The question addressed here is which of 9 crystals that contain bismuth reaches a volume per atom of 30.9 Å³, allowing a deviation of 0.6 Å³. Candidates were calculated singly with r2SCAN in the unnamed code.

The following table gives the previously known mean atomic mass for every candidate.

```
candidate           mean atomic mass (u)
InBiO2 (P4mm)                         89
MgSn2Bi2 (R-3m)                      136
Ba6GaBiO2 (P4/mmm)                   113
Sr2ZnBiP (P2_1/m)                     96
Cu2BiSbS4 (Pmn2_1)                    73
InBi2N3 (P-3m1)                       96
EuBi3 (P4/mmm)                       195
SrBi2O6 (P-31m)                       67
Ni3CuBi2 (P-6m2)                     110
```

The selection is guided by earlier results for crystals that contain bismuth: in these, a higher mean atomic mass mostly goes with a larger volume per atom. Starting with InBiO2, the result is 18.4 Å³. As the result falls short of the target, the search moves to a higher mean atomic mass. The next candidate, MgSn2Bi2 (136 u), yields 30.1 Å³. To raise the result, a candidate with a higher mean atomic mass is needed. EuBi3, at 195 u, gives 31.2 Å³. The result falls within the tolerance, so this crystal is the one that was looked for, and the search ends after three runs.